## Finding a target band gap among crystals that contain potassium

Among 10 crystals that contain potassium, one with a band gap of 0.99 eV, within 0.08 eV, was sought. Each candidate was calculated in turn with LDA in PySCF 2.15.1. The crystal structures had been relaxed with r2SCAN before these calculations.

Each candidate's mean atomic mass was known beforehand, as listed here.

\begin{tabular}{lr}
\hline
candidate & mean atomic mass (u) \\
\hline
K2AgSbI6 (Fm-3m) & 106.92 \\
CsKSn2P2 (P3m1) & 78.56 \\
K2SnI6 (Fm-3m) & 106.48 \\
K2AgSbCl6 (Fm-3m) & 52.05 \\
KSnI2Br (Amm2) & 98.30 \\
K3TeF (Pm-3m) & 52.78 \\
KYSn2O6 (Amm2) & 46.14 \\
K2PtSi2 (P-3m1) & 65.89 \\
K2SnI6 (P4/mnc) & 106.48 \\
K4HfCS6 (Imm2) & 44.94 \\
\hline
\end{tabular}

Among crystals that contain potassium, a higher mean atomic mass mostly went with a smaller band gap in earlier results, and the search made use of this.

The first calculation, for K2PtSi2, gave a band gap of 0.00 eV. This was too low, so a crystal with a lower mean atomic mass came next: KYSn2O6, with a mean atomic mass of 46.14 u. It gave 1.14 eV. A linear estimate from the last two results placed the target near a mean atomic mass of 48.74 u. The closest remaining candidate was K2AgSbCl6, at 52.05 u, which gave 0.99 eV. The search ended here, since this crystal was the one being looked for.